What biaxial strain in the (001) plane gives AlCuO2 (I-42d) the wanted mean nearest-neighbour distance

Aim of these runs: find the biaxial strain in the (001) plane at which the mean nearest-neighbour distance of AlCuO2 (I-42d) comes to 1.8852 Å within 0.0005 Å. Method: SevenNet-0, program: SevenNet 0.13.0. Runs are possible at 0, +0.8, +1.6 and +2.4 % only, so I have to work with those points.

I start at 0 %, which gives 1.8788 Å. The value so far is too low. Since stretching a crystal usually moves its atoms apart, I moved to +0.8 %, which gives 1.8819 Å. The linear estimate from the last two runs is about +1.65 %. Nearest setting available: +1.6 %. Result: 1.8850 Å. That is inside the tolerance, and I need no further runs.